**The mean nearest-neighbour distance of crystals that contain tantalum and the choice of a candidate**

Which of 17 crystals that contain tantalum has a mean nearest-neighbour distance of 2.036 Å, within 0.030 Å? The mean nearest-neighbour distance is calculated with SevenNet-l3i5 in SevenNet for one candidate at a time. The following table gives the known mean atomic mass of every candidate.

| candidate | mean atomic mass (u) |
|---|---|
| Ta2MoO8 (Cmm2) | 53.26 |
| TaNb3As2P2 (Pmm2) | 83.93 |
| TaAlN2O (C2/m) | 50.39 |
| Mg4Ta2O9 (P3) | 40.21 |
| TaHO3 (R-3) | 45.99 |
| TaNbN2 (P-3m1) | 75.47 |
| ScTaO4 (Pc) | 48.32 |
| LuTaO4 (Cmmm) | 69.99 |
| RbLiTa2O6 (R3m) | 55.03 |
| Ta3Ru2 (P4/mmm) | 149.00 |
| ScTaInC (P-3m1) | 88.18 |
| TaWMoP3 (Amm2) | 92.28 |
| TaCoIrSi2 (Cmme) | 97.65 |
| Ta2NbWP4 (P3m1) | 95.32 |
| TaAlSn2O6 (P4/mmm) | 54.13 |
| TaVCo6 (P-6m2) | 73.19 |
| TaIr3O8 (Cmmm) | 73.80 |

Previous results for crystals that contain tantalum show mean atomic mass and mean nearest-neighbour distance rising mostly together, those with a higher mean atomic mass having a larger mean nearest-neighbour distance. This guides the selection.

The search starts with TaCoIrSi2, which gives 2.369 Å.

This is too high, so a crystal with a lower mean atomic mass comes next: LuTaO4, with a mean atomic mass of 69.99 u. It gives 2.029 Å.

It is thus the crystal that was looked for.